Problem: which of 12 crystals that contain strontium has a formation energy of −2.838 eV/atom, to within 0.100 eV/atom? We calculate the formation energy with PBEsol in CP2K 2026.2, one candidate at a time. Earlier calculations give the volume per atom of each candidate, as listed in the table below.

```
candidate     structure  volume per atom (Å³)
BaSr2CaSb2O        I4mm                  31.1
BaSr2Ti2SnO9       P3m1                  12.8
SrCa2AsBr3       P4/mmm                  30.9
Sr2ZrTiO6          P4mm                  13.2
Sr2SnO4          I4/mmm                  15.1
Sr2NbSnO6          I4/m                  14.1
BaSrCa8            P4/m                  44.8
SrCaTaGaO6          I-4                  11.9
Sr2LiPt             R3m                  32.0
SrSn3Te4          Pm-3m                  33.6
BaSrHf2O6          Imm2                  14.0
SrZrO3             P4mm                  14.4
```

In earlier work on crystals that contain strontium, crystals with a larger volume per atom mostly had a higher formation energy. We rely on this trend, within crystals that contain strontium, to pick the next candidate.

Our first candidate, Sr2NbSnO6, gives −2.529 eV/atom.

The value exceeds the target. Next is SrCaTaGaO6, with a smaller volume per atom, namely 11.9 Å³. The calculation gives −2.895 eV/atom.

We have found the crystal we were looking for, after two runs.